This workflow looks for the biaxial strain in the (0001) plane that brings the volume per atom of SrCa2As2 (P-3m1) to 31.6 Å³, with a tolerance of 0.1 Å³. The calculations use PET-OMat-S in UPET 0.3.1. Only the settings -2.4, -1.2, 0, +1.2 and +2.4 % can be computed.

The first run, at 0 %, gives 31.1 Å³. The current result is too low. Since stretching a crystal usually gives it more volume, the next setting is chosen on the side that corrects this, which is +1.2 %. It gives 31.4 Å³. From the last two runs, a linear estimate puts the target at about +2.0 %. The run is made at +2.4 %, the nearest available setting, and gives 31.6 Å³. This result is within the tolerance, so the search ends here.